The search concerns 12 crystals that contain zinc, and the goal is a formation energy of −0.335 eV/atom, within 0.080 eV/atom. With AM05 in SIESTA, the candidates are calculated one at a time.

For every candidate the volume per atom is already known from earlier calculations. The table below collects these values.

```json
[
  {"candidate": "Zn2CdS3", "structure": "P3m1", "volume per atom (Å³)": 21.55},
  {"candidate": "CaZn3O4", "structure": "Pm-3m", "volume per atom (Å³)": 10.72},
  {"candidate": "Zn3AsP", "structure": "Cmme", "volume per atom (Å³)": 19.07},
  {"candidate": "ZnCdSe2", "structure": "R3m", "volume per atom (Å³)": 25.87},
  {"candidate": "ZnBeO2", "structure": "P3m1", "volume per atom (Å³)": 9.29},
  {"candidate": "NbVZnCdO7", "structure": "P1", "volume per atom (Å³)": 13.80},
  {"candidate": "ZnCd3S4", "structure": "Cm", "volume per atom (Å³)": 23.73},
  {"candidate": "ZnSiN2", "structure": "R3m", "volume per atom (Å³)": 10.48},
  {"candidate": "ZnAl4Cu", "structure": "I422", "volume per atom (Å³)": 15.11},
  {"candidate": "ZnPbTe2", "structure": "R-3m", "volume per atom (Å³)": 28.29},
  {"candidate": "Mg4ZnSnO6", "structure": "P-3m1", "volume per atom (Å³)": 10.57},
  {"candidate": "BaZn2As2", "structure": "I4/mmm", "volume per atom (Å³)": 22.33}
]
```

In the search that follows, one guide is the trend seen earlier for crystals that contain zinc: where the volume per atom is larger, the formation energy is mostly higher as well.

For ZnPbTe2, the first candidate, the calculation gives −0.219 eV/atom. The result lies above the target. The next candidate therefore has a smaller volume per atom, namely ZnCd3S4 at 23.73 Å³, and gives −0.635 eV/atom. A straight line through the last two results puts the target at a volume per atom of about 27.02 Å³. Of the crystals left, ZnCdSe2 comes nearest, at 25.87 Å³, and gives −0.557 eV/atom. No further candidate remains whose volume per atom lies between 25.87 Å³ and 28.29 Å³, the range in which the results so far and the rule of the search locate a crystal with −0.335 eV/atom. The best approach to it was made by ZnPbTe2, at −0.219 eV/atom, and the search is concluded.